The aim was to find the pressure at which SbI3 (R-3) attained a mean nearest-neighbour distance of 2.9921 Å within 0.0040 Å. Calculations were performed with PBE+D3(BJ) in VASP. Only the settings 0, 2, 4 and 8 GPa were available for the calculations.

The search began at 0 GPa, which gave 3.0173 Å. It is known that pressure usually brings the atoms closer together. As the current value was too high, 4 GPa was tried next and yielded 2.9700 Å. A straight line through the last two runs reached the target at about 2.1 GPa. The nearest available setting, 2 GPa, gave 2.9920 Å. The target of 2.9921 Å was thus met within the tolerance, and no further runs were made.